The question here is which of 13 crystals of three elements has a transverse speed of sound of 1.5 km/s, to within 0.1 km/s. We calculate the transverse speed of sound for one candidate at a time with PBEsol in VASP 6.6.1.

We already have the mean nearest-neighbour distances of all the candidates from earlier work:

| candidate | mean nearest-neighbour distance (Å) |
|---|---|
| ZnMoN2 (P6_3/mmc) | 2.122 |
| Al2InSb3 (I-4m2) | 2.700 |
| BeMoO4 (I-4) | 1.640 |
| ScInN2 (P4/nmm) | 2.231 |
| AlGa2P3 (I-4m2) | 2.359 |
| RuBiO3 (R3c) | 2.098 |
| Al5GaN6 (P31m) | 1.895 |
| LaAlSi (I4_1md) | 2.703 |
| LuNi2Ge2 (I4/mmm) | 2.464 |
| Al2NiRu (Heusler) | 2.529 |
| ZrSiTe (P4/nmm) | 2.770 |
| LaAgPb2 (P4/nmm) | 3.131 |
| Ga5InN6 (P4/mmm) | 2.074 |

Among crystals of three elements, a larger mean nearest-neighbour distance has mostly gone with a lower transverse speed of sound in earlier results. We use this to choose the next candidate.

A first calculation, for ScInN2, yields a transverse speed of sound of 4.3 km/s. This is above the target, so we move to a crystal with a larger mean nearest-neighbour distance, namely ZrSiTe (2.770 Å), which gives 2.9 km/s. Too high, then, so we look for a larger mean nearest-neighbour distance and pick LaAgPb2 (3.131 Å). The result is 1.6 km/s. This is the crystal we were looking for, so the search ends here.